We search for the pressure that brings the density of LiAlO2 (R-3m) to 3.484 g/cm³ within 0.005 g/cm³, using PBEsol in ABINIT. The setup permits calculations at 0, 1.5, 3 and 4.5 GPa and at no other settings.

The first run, at 3 GPa, gives 3.453 g/cm³. The current result is too low, and pressure raises the density. The search therefore tries 4.5 GPa next and obtains 3.485 g/cm³.

The result lies within the tolerance, which ends the search after two runs. Interpolation places exactly 3.484 g/cm³ at about 4.45 GPa.